### Search over strain along [100] under uniaxial stress for a target transverse strain in Sn2SeS (P4/mmm)

At what strain along [100] under uniaxial stress does the transverse strain of Sn2SeS (P4/mmm) come to 0.3 %, within 0.1 %? To answer this, we carried out PBE calculations with the unnamed code. Runs could be performed only at -1.6, -0.8, +0.8 and +1.6 %.

At +1.6 %, the first calculation yields -0.5 %.

At this point the value is too low. It is known that a crystal that is stretched in one direction usually shrinks across it. Following this, we chose +0.8 %, which gives -0.2 %.

A straight line through the last two runs reaches the target at about -0.53 %. The nearest available setting is -0.8 %, which gives 0.2 %.

That result lies within the tolerance, so the search stops after three runs.

Each run mentioned in the text appears in the table below, arranged in the order of calculation.

| strain (%) | transverse strain (%) |
|---|---|
| 1.6 | -0.5 |
| 0.8 | -0.2 |
| -0.8 | 0.2 |